Task: among 13 films with (110) faces, find one with an electron affinity of 2.60 eV to within 0.10 eV. Candidates are calculated one after another with PBEsol in Quantum ESPRESSO 7.5.

Earlier calculations give the band gap for all candidates, collected in this table.

| candidate | crystal structure | film | band gap (eV) |
|---|---|---|---|
| NaSi2N3(110) | Cmc2_1 | 14.3 Å | 3.185 |
| Sn2IF3(110) | Cmcm | 8.1 Å | 2.709 |
| HfSiO4(110) | F-43m | 5.8 Å | 0.954 |
| NaAgO(110) | I4/mmm | 13.2 Å | 1.448 |
| AlGaO3(110) | C2/m | 5.8 Å | 3.049 |
| LaSO(110) | Cmce | 5.4 Å | 2.086 |
| Na2PS3(110) | C2/m | 16.7 Å | 2.755 |
| ScPO4(110) | I4_1/amd | 4.7 Å | 4.208 |
| Pb3SeS2(110) | I4/mmm | 6.0 Å | 1.352 |
| InAgS2(110) | I-42d | 8.2 Å | 1.211 |
| BeTe(110) | zinc blende | 9.9 Å | 1.422 |
| Li2GeO3(110) | Cmc2_1 | 14.3 Å | 3.431 |
| InN(110) | – | 11 Å, In at the surface | 0.435 |

Among films with (110) faces, a larger band gap mostly goes with a smaller electron affinity in earlier results. We use that to guide the choice.

Run 1 is Pb3SeS2(110), and the electron affinity comes out as 3.01 eV.

The last result is above the target, so the search moves to a larger band gap. LaSO(110), with 2.086 eV, gives 1.90 eV.

Going by a linear estimate, the target sits at a band gap of about 1.623 eV. We ran NaAgO(110) (1.448 eV), the closest left, and got 2.54 eV.

This is the crystal we were looking for, found after three runs.